The minimum direct gap across crystals that contain hafnium: a search for one value

Our goal is a minimum direct gap of 1.55 eV, within 0.05 eV, among 11 crystals that contain hafnium. We compute the minimum direct gap of one candidate after another with GFN1-xTB in tblite.

The table lists the mean nearest-neighbour distance of every candidate, taken from earlier calculations.

| candidate | mean nearest-neighbour distance (Å) |
|---|---|
| HfSi5N8 (F-43m) | 1.891 |
| HfTiSi8C10 (Cm) | 1.929 |
| HfSi5C6 (Pm) | 1.937 |
| Zr3HfSe8 (P-43m) | 2.679 |
| Zr3HfS8 (P-42m) | 2.525 |
| Zr3HfS8 (P-4m2) | 2.535 |
| HfW3S8 (P-6m2) | 2.446 |
| HfTi3Se8 (Cm) | 2.446 |
| HfSi2N4 (P2_1/m) | 1.791 |
| HfSi4CN8 (Pm) | 1.685 |
| HfSi5Ge2C4 (Pmm2) | 2.082 |

Earlier results for crystals that contain hafnium show that those with a larger mean nearest-neighbour distance mostly have a smaller minimum direct gap. We use this to guide the choice.

1. For Zr3HfS8 (P-42m), our first candidate, the minimum direct gap is 0.71 eV.
2. We need a higher value, so we choose HfSi5C6, with a smaller mean nearest-neighbour distance of 1.937 Å. Its result is 1.38 eV.
3. Joining the last two results with a straight line, we expect the target near a mean nearest-neighbour distance of 1.788 Å. The nearest candidate left is HfSi2N4, with 1.791 Å. It yields 1.44 eV.
4. Too low. A smaller mean nearest-neighbour distance should help, so we try HfSi4CN8 (1.685 Å) and get 1.55 eV.

So this is the crystal we want. The search takes four runs in total.